## Screening crystals that contain rubidium for a wanted formation energy

For a set of 13 crystals that contain rubidium, the task is to find one with a formation energy of −1.832 eV/atom, within 0.100 eV/atom. Candidates are calculated one by one with LDA in SIESTA.

For every candidate, the mean atomic mass is known beforehand, as shown below.

| candidate | mean atomic mass (u) |
|---|---|
| Cs5RbAu2Ge8 (Pm) | 107.8 |
| RbCaLi2Se4 (I4mm) | 56.9 |
| RbBi2 (cubic Laves) | 167.8 |
| Rb2NbBiO6 (Fm-3m) | 56.9 |
| CsRbInCuCl6 (F-43m) | 60.9 |
| Cs2RbTaO8 (I-42m) | 55.0 |
| Rb3TaNb2O9 (Cm) | 51.1 |
| RbAlC2O6 (R-3) | 23.2 |
| Rb2TeCl6 (Fm-3m) | 56.8 |
| RbHf2AlO6 (P4/mmm) | 56.5 |
| Rb3AuGe4 (Pmmn) | 93.0 |
| RbZnF3 (cubic perovskite) | 41.6 |
| RbY2AgF8 (P2/m) | 43.6 |

Among crystals that contain rubidium, a higher mean atomic mass has mostly come with a higher formation energy in earlier results. The search used this to decide which candidate to try.

Starting with RbY2AgF8, the calculated formation energy is −3.713 eV/atom.

The value lies below the target. The next candidate, Cs5RbAu2Ge8, has a higher mean atomic mass of 107.8 u and gives −0.362 eV/atom.

A straight line through the last two results suggests a mean atomic mass near 79.6 u. Of those remaining, Rb3AuGe4 (93.0 u) is closest, and it gives −0.307 eV/atom.

Contrary to the rule of thumb, the result for Rb3AuGe4 is further from the target. This means the mean atomic mass is not all that counts, and another candidate is needed. Since the value is too high, the next candidate is Rb3TaNb2O9, with a lower mean atomic mass of 51.1 u. Its result is −3.002 eV/atom.

A linear estimate from the last two results points to a mean atomic mass of about 69.3 u. The closest remaining candidate is CsRbInCuCl6, with 60.9 u, which gives −1.784 eV/atom.

This is within the tolerance, and the search ended after five runs with this crystal.